## Search among crystals of space group R-3 for a target volume per atom

Which of 10 crystals of space group R-3 has a volume per atom of 9.52 Å³, within 0.50 Å³? The volume per atom is calculated with vdW-DF-cx in SIESTA, one candidate at a time. The mean atomic mass is already known for each candidate:

| candidate | mean atomic mass (u) |
|---|---|
| LiNbCl6 | 39 |
| La2AlInO6 | 52 |
| Na2ReMoO6 | 42 |
| LiAsF6 | 24 |
| LiAsO3 | 26 |
| LiVO3 | 21 |
| TlMo6S8 | 69 |
| TlMo6Se8 | 94 |
| LiIrF6 | 39 |
| TlMo6Te8 | 120 |

Within crystals of space group R-3, earlier data link a higher mean atomic mass with a larger volume per atom in most cases. This guides the choice, and the rule is not applied beyond crystals of space group R-3. A first calculation for TlMo6S8 yields 18.72 Å³. The result exceeds the target. Next is LiVO3, whose mean atomic mass is lower at 21 u, and it gives 9.77 Å³. With this result the crystal meets the target of 9.52 Å³, after two runs in all.